For K2S (antifluorite), the strain along [001] under uniaxial stress is varied until the volume per atom comes to 32.80 Å³, within 0.02 Å³. The calculations use PBEsol in Quantum ESPRESSO. The choice of setting is restricted to 0, +0.75, +1.5 and +2.25 %.

A first calculation at 0 % yields 32.56 Å³. Value too low. The correction follows from the fact that stretching a crystal usually gives it more volume, so +0.75 % is run next and gives 32.67 Å³. A straight line through the last two runs reaches the target at about +1.64 %. The nearest available setting is +1.5 %, which gives 32.80 Å³. This matches the target within tolerance. Three runs in total.